### Searching crystals of space group P6_3/mmc that contain sulfur for a target density

We screened 8 crystals of space group P6_3/mmc that contain sulfur for a density of 5.2 g/cm³, within 0.2 g/cm³, by calculating one candidate at a time with PBE+D3(BJ) in the unnamed plane-wave code.

The following table contains the mean atomic mass of all candidates, which was known in advance.

| candidate | mean atomic mass (u) |
|---|---|
| NbW3S8 | 75.1 |
| SnS2 | 60.9 |
| WS2 | 82.7 |
| ZrS2 | 51.8 |
| NbS2 | 52.3 |
| HfS2 | 80.9 |
| IrS2 | 85.4 |
| GaS | 50.9 |

Candidates were chosen according to earlier findings for crystals of space group P6_3/mmc that contain sulfur, in which a higher mean atomic mass mostly accompanied a higher density.

We began with GaS, which gave 3.9 g/cm³. The value lay below the target, and the search moved to a higher mean atomic mass. The candidate SnS2, with a mean atomic mass of 60.9 u, gave 4.6 g/cm³. The result fell short of the target, so a candidate with a higher mean atomic mass was calculated next. For NbW3S8, with 75.1 u, the result was 7.1 g/cm³. The interval from 60.9 u to 75.1 u in mean atomic mass was indicated by the results and the search rule as the location of the wanted crystal. No untried candidate lay within it, so the search was closed. The closest computed value was that of SnS2, 4.6 g/cm³.